At which pressure does the volume per atom of Ce (fcc) come to 24.64 Å³, within 0.10 Å³? I answered this with r2SCAN calculations in the unnamed code. The settings are limited to -1, 0, 0.3, 1.5 and 5 GPa, so any run has to use one of them.

My first run was at 0 GPa. It gave 25.37 Å³.

The current value is too high. Pressure lowers the volume per atom, so I chose 1.5 GPa as the next setting. It gave 24.58 Å³.

Since this lies within the tolerance, no further runs were needed. The search took two runs in total.

Interpolating between the runs, I estimate that exactly 24.64 Å³ would be reached at about 1.386 GPa.